## Search over pressure for the density of Na4SrTe2F2 (P4/mmm)

Search over pressure for Na4SrTe2F2 (P4/mmm). Goal: density = 3.72 g/cm³ within 0.04 g/cm³. Runs: r2SCAN+D3(BJ), VASP. Runs are available only at 0, 1, 2 and 4 GPa.

Run 1, at 2 GPa: 3.40 g/cm³.

Value so far is too low. Since pressure raises the density, the next setting is 4 GPa, which gives 3.70 g/cm³.

This is within the tolerance around the target of 3.72 g/cm³, so the search ends here after two runs.